Target: a lattice parameter a of 16.251 Å for Sc3Ga2InN6 (Cm), within 0.030 Å. The setting to vary is the share of Sc replaced by Y. All runs use PBEsol in the unnamed plane-wave code. Only 0, 33.3, 66.7 and 100 % can be used. Other settings are not available for runs.

First run: at 0 %, the value is 16.095 Å. The first run used the setting at one end of the range. Its value was too low. Only settings on one side remain. The next run uses 33.3 %. It gives 16.241 Å. This is within the tolerance. The search ends.